## A worked search: matching a target mean nearest-neighbour distance among crystals that contain hafnium

Our question: among 14 crystals that contain hafnium, which one has a mean nearest-neighbour distance of 2.076 Å, to within 0.030 Å? Each candidate is calculated separately with TPSS in VASP.

Each candidate's mean atomic mass is known in advance and appears in the table.

| candidate | mean atomic mass (u) |
|---|---|
| Hf2TeN2 (P-3m1) | 102.52 |
| HfZnO3 (R3c) | 58.37 |
| HfCo2 (cubic Laves) | 98.79 |
| HfS2 (Pca2_1) | 80.87 |
| HfSnN2F2 (P-4m2) | 60.53 |
| Hf4Co7Ge6 (Im-3m) | 91.90 |
| HfTiSiGe (Pm) | 81.77 |
| Hf3Si3N8 (R3) | 52.27 |
| HfTaC2 (P4/mmm) | 95.87 |
| Hf2CN4 (P-3m1) | 60.72 |
| ZrHfTi6O16 (Pmmm) | 33.87 |
| HfMoN2 (P-3m1) | 75.61 |
| HfO2 (Pca2_1) | 70.16 |
| HfSe2 (Pca2_1) | 112.14 |

Earlier results tell us something helpful about crystals that contain hafnium: those with a higher mean atomic mass mostly have a larger mean nearest-neighbour distance. We let this guide the search. The first candidate is Hf2CN4, and its mean nearest-neighbour distance comes out as 1.721 Å. Since the value falls short, we look for a higher mean atomic mass. Hf4Co7Ge6 has 91.90 u, and its result is 2.489 Å. If the mean atomic mass and the result were linked by a straight line, the target would sit at about 75.13 u. We choose HfMoN2, whose mean atomic mass of 75.61 u is closest, and get 2.230 Å. A linear estimate from the last two results suggests a mean atomic mass of about 65.92 u. Among the crystals still left, HfO2 is nearest, at 70.16 u. Its result is 2.067 Å. This is within the tolerance of the target, so this crystal is the one we were looking for.